## Biaxial strain in the (100) plane needed for a given band gap in Ge2Se3S (C2)

The band gap of Ge2Se3S (C2) is to be brought to 1.73 eV, within 0.01 eV, by varying the biaxial strain in the (100) plane. Each run is a PBE calculation in Quantum ESPRESSO 7.5. The accessible settings are limited to -1, 0, +1 and +2 %.

Starting at +1 %, the result is 1.77 eV.

Since the value is too high and the direction is not yet known, the next run is at 0 %. It gives 1.74 eV. That is within the tolerance. The search stops here, after two runs.